To find which of 10 crystals of space group F-43m reaches an effective hole mass of 0.32 mₑ within 0.05 mₑ, the candidates are calculated one by one with r2SCAN in VASP. Relaxed structures were taken from a prior step with PBEsol.

For each candidate, the minimum direct gap is already known from earlier calculations and is given in the following table.

| candidate | minimum direct gap (eV) |
|---|---|
| HgSO4 | 2.523 |
| BaSrTiSnO6 | 3.561 |
| Li5AsO | 0.985 |
| MgAl4CdO8 | 4.283 |
| Li5PO | 1.278 |
| BaSrTiPbO6 | 2.162 |
| MgZnAl4O8 | 5.221 |
| Li5SbO | 1.367 |
| NaInGeF6 | 4.415 |
| Li5BiO | 0.660 |

Within crystals of space group F-43m, earlier results show that the effective hole mass is mostly larger where the minimum direct gap is larger. This tendency guides the selection. A first calculation for BaSrTiSnO6 yields 1.10 mₑ. With the value too high, BaSrTiPbO6 follows, having a smaller minimum direct gap of 2.162 eV. It gives 1.16 mₑ. Contrary to expectation, the value for BaSrTiPbO6 moves away from the target. Clearly minimum direct gap is not the only factor, and the search continues. Since the value is too high, a crystal with a smaller minimum direct gap is chosen next. This is Li5SbO, with 1.367 eV, and it gives 0.34 mₑ. Since the result is close enough to the target of 0.32 mₑ, this is the crystal sought, found after three runs.